# Going through crystals that contain potassium to match a band gap

Let's search 12 crystals that contain potassium for one whose band gap comes to 3.7 eV, within 0.1 eV, calculating one candidate at a time with WC in GPAW 26.7.0. Before any of these calculations, the crystal structures had been relaxed with PBEsol, which is another method. Each candidate comes with a known mean atomic mass:

| candidate | structure | mean atomic mass (u) |
|---|---|---|
| KLaIrO4 | I4mm | 62.0 |
| KAsS2 | R-3m | 44.5 |
| KCl | CsCl type | 37.3 |
| K2ZrWO6 | P4/mmm | 44.9 |
| K2PdC2 | P-3m1 | 41.7 |
| CsKInAgCl6 | F-43m | 60.7 |
| KYCu10 | P6/mmm | 63.6 |
| CsKInAgCl6 | P4_2/mmc | 60.7 |
| KInS2 | R-3m | 54.5 |
| KBiS2 | R-3m | 78.0 |
| K2PbF4 | I4/mmm | 51.6 |
| K2HBrO | P2_1/m | 35.0 |

Because earlier results for crystals that contain potassium show a higher mean atomic mass mostly paired with a smaller band gap, the mean atomic mass guides which candidate to try.

The first candidate is KInS2, and it gives 1.9 eV. The result lies below the target. The next candidate therefore has a lower mean atomic mass, namely K2PdC2 at 41.7 u, and gives 1.3 eV. That didn't go as expected. With K2PdC2 we landed further from the target, so clearly the mean atomic mass isn't all that matters. With the result below the target, K2HBrO is selected next for its lower mean atomic mass of 35.0 u. This yields 3.7 eV. Here we have it: this crystal is the one we wanted.